Finding a crystal with a wanted substitution energy among mercury-doped crystals

Goal of this workflow: among 10 mercury-doped crystals, find one whose substitution energy is within 0.06 eV of 1.15 eV. The candidates are calculated one at a time in UPET at the PET-OMat-S level. For reference, the candidates and their changes in volume per atom from earlier calculations are:

```
candidate   crystal structure                                                                defect  change in volume (%)
AlInAsP                  Pmm2                                            Hg-doped, cell of 32 atoms                  1.50
CdTe              zinc blende                                            Hg-doped, cell of 32 atoms                  0.10
Al2In3AsP4                 Cm                                            Hg-doped, cell of 30 atoms                 -0.05
Ga5As4P                    Cm                                            Hg-doped, cell of 30 atoms                  1.31
AlB2P3                 Cmc2_1                                            Hg-doped, cell of 72 atoms                  0.51
Al3Sb2P                  Imm2                                            Hg-doped, cell of 30 atoms                  1.35
InPt5As                P4/mmm                                            Hg-doped, cell of 28 atoms                  0.17
GaIn2Sb3                 P3m1                                            Hg-doped, cell of 24 atoms                 -0.61
ScGaCu2O4               P-3m1                                            Hg-doped, cell of 32 atoms                  2.43
Al3Cu2                  P-3m1  Hg-doped, +1.6% biaxial strain in the (0001) plane, cell of 45 atoms                  0.54
```

Among mercury-doped crystals, a larger change in volume per atom has mostly gone with a higher substitution energy in earlier results, and the search uses this to choose candidates. For Hg-doped InPt5As, the first candidate, we get 1.66 eV. Too high, so we pick a candidate with a smaller change in volume per atom. Hg-doped Al2In3AsP4 has -0.05 % and gives 1.15 eV. This crystal meets the target within the tolerance. The search took two runs in total.